## Finding the shear strain between [001] and [110] that gives LiBr (rock salt) the band gap we want

At what shear strain between [001] and [110] does the band gap of LiBr (rock salt) reach 4.80 eV, to within 0.01 eV? In this example we answer that question with PBE calculations in the unnamed plane-wave code. We are limited to a fixed set of settings here, namely 0, +1.8, +3.6 and +5.4 %, so no other values can be chosen.

At +1.8 %, the first run comes out at 4.86 eV. That is too high, and a single run cannot tell us which way to go, so we make a second run at 0 %. It gives 4.91 eV. If we draw a straight line through the last two results, it meets the target at roughly +4.0 %. We therefore run at +3.6 %, the closest available setting, and get 4.80 eV. This is within the tolerance, so the search ends here.

To sum up, the following table gathers the runs described so far, listed in the order in which they were done.

```
strain (%),band gap (eV)
1.8,4.86
0,4.91
3.6,4.80
```